Of 10 crystals of space group Cm, one was sought with a density of 4.11 g/cm³, within 0.07 g/cm³. The density was calculated candidate by candidate, using GFN1-xTB in tblite. Listed below is the mean atomic mass of each candidate, known in advance.

| candidate | mean atomic mass (u) |
|---|---|
| Al2Ga2InAsP4 | 50.7 |
| Si9SnC2 | 33.0 |
| AlGa3In2P6 | 54.3 |
| Si13Ge3 | 36.4 |
| Si4Ge3Sn3 | 68.6 |
| Al3Ga2InAs3P3 | 54.4 |
| Ge9Sn2C | 75.3 |
| Al3GaSbAs2P | 56.7 |
| Si3GeSn4 | 79.0 |
| Si7Ge8Sn | 56.0 |

Among crystals of space group Cm, a higher mean atomic mass had mostly gone with a higher density in earlier results. The search was steered by this. First candidate: Si9SnC2. Its density came out as 3.10 g/cm³. To bring the value up toward the target, a higher mean atomic mass was tried: Al2Ga2InAsP4, at 50.7 u, which gave 3.72 g/cm³. A straight line through the last two results put the target at a mean atomic mass of about 61.8 u. Of those left, Al3GaSbAs2P came nearest (56.7 u) and gave 4.11 g/cm³. That matched the target of 4.11 g/cm³ within the tolerance, and the search among crystals stopped here.